The goal is a density of 5.2 g/cm³, within 0.1 g/cm³, among 8 crystals that contain yttrium. We calculate candidates one by one with SevenNet-l3i5 in SevenNet. Below, each candidate comes with its known mean atomic mass.

| candidate | mean atomic mass (u) |
|---|---|
| La2LuYO6 (P3m1) | 63.77 |
| Y2ScAl2N5 (R3m) | 34.68 |
| Y2AuO4 (I4/mmm) | 62.68 |
| YScIn2N4 (C2/m) | 52.44 |
| YSc4AlIn2N8 (Pm) | 39.84 |
| YSc2N3 (P2_1/m) | 36.81 |
| LaYAl2O6 (Pm) | 37.78 |
| YTaCu8Ag2 (R3m) | 82.83 |

We choose candidates using a trend from earlier results for crystals that contain yttrium: where the mean atomic mass is higher, the density is mostly higher.

We start with YTaCu8Ag2, which gives 9.6 g/cm³. This is too high, so we move to a crystal with a lower mean atomic mass: YSc4AlIn2N8, with 39.84 u. It gives 5.5 g/cm³. From the last two points, a straight line gave about 36.69 u for the mean atomic mass at the target. YSc2N3, with 36.81 u, was nearest among those left and gave 4.8 g/cm³. Fitting a straight line to the last two results gives about 38.54 u for the mean atomic mass. The closest candidate left is LaYAl2O6 (37.78 u), which yields 5.0 g/cm³. No untried candidate lies in the range the search now points to. The results and the search rule call for a mean atomic mass between 37.78 u and 39.84 u. The closest we get is 5.0 g/cm³, for LaYAl2O6, so the search ends without a match.